Among 9 crystals that contain tungsten we look for a crystal whose mean nearest-neighbour distance is 2.80 Å to within 0.03 Å. Each candidate is calculated separately with SOGGA, using VASP 6.6.1.

The mean atomic mass of each candidate is known beforehand. The values are:

| candidate | mean atomic mass (u) |
|---|---|
| BaW2O6 (P-31m) | 66.78 |
| WS3 (ReO3 type) | 70.00 |
| AlWSeS3 (Amm2) | 64.33 |
| V3W (Fm-3m) | 84.17 |
| W2S5O (I4/mmm) | 68.00 |
| WSi3O8 (Immm) | 33.01 |
| CuWO4 (P-1) | 51.90 |
| Nb3W (Fm-3m) | 115.64 |
| Ru2WMo (P4/mmm) | 120.48 |

For crystals that contain tungsten, earlier results indicate that a higher mean atomic mass mostly goes with a larger mean nearest-neighbour distance. The search uses this relation. The calculation for V3W, the first candidate, gives a mean nearest-neighbour distance of 2.60 Å. The value is too low. Moving to a higher mean atomic mass, we calculate Nb3W, whose mean atomic mass is 115.64 u, and obtain 2.79 Å. Since this value is within the tolerance of the target, the crystal is the one sought, found after two runs.